## Finding the biaxial strain in the (0001) plane that gives GaIn3Se3S (P3m1) a chosen minimum direct gap

The question here is at which biaxial strain in the (0001) plane the minimum direct gap of GaIn3Se3S (P3m1) reaches 0.71 eV, to within 0.03 eV. We answer it with PBE+D3(BJ) calculations in VASP 6.6.1. Only the settings -2.4, -1.2, 0 and +1.2 % are available for runs.

We start at 0 %, which gives 0.47 eV.

That is too low, and a single run does not show which way to go, so a second run is made at +1.2 %. It gives 0.26 eV.

From a straight line through the last two runs, the target should lie near -1.4 %. A run at -1.2 %, the nearest setting on offer, gives 0.69 eV.

This meets the target of 0.71 eV within the tolerance, so no further runs are needed.